## A target ionisation energy among films with (11-20) faces

Calculations with PBEsol in Quantum ESPRESSO 7.5 are used to find which of 11 films with (11-20) faces has an ionisation energy of 5.92 eV. Candidates are taken one by one, and a deviation of up to 0.05 eV is accepted.

The table below gives the band gap of every candidate, taken from earlier calculations.

```
candidate	crystal structure	film	band gap (eV)
CsBrF6(11-20)	R-3	11.9 Å	3.9
AlGa4P5(11-20)	R3m	7.7 Å	1.1
Al4GaAs2P3(11-20)	R3m	7.9 Å	1.1
Mg3Te2S(11-20)	P3m1	6.5 Å	2.3
Al3GaInP5(11-20)	R3m	5.9 Å	0.5
SiGe3Sn2(11-20)	P3m1	6.3 Å, H-capped	1.1
ZnSiN2(11-20)	R3m	4.6 Å	1.1
Mg2ZnCdO4(11-20)	R-3m	7.7 Å	0.5
Zn3CdO4(11-20)	P3m1	8.2 Å	1.0
Zn3BeSeS3(11-20)	R3m	9.4 Å	2.4
GeSn2C(11-20)	R3m	3.9 Å	0.5
```

Previous results for films with (11-20) faces suggest a link: a larger band gap mostly comes with a higher ionisation energy. The choice of candidates follows this.

The search starts with Al3GaInP5(11-20), which gives 5.56 eV.

The result is below the target. A crystal with a larger band gap is next, Zn3CdO4(11-20) at 1.0 eV, and it gives 5.90 eV.

The result meets the target value 5.92 eV. This crystal is the one sought, found after two runs.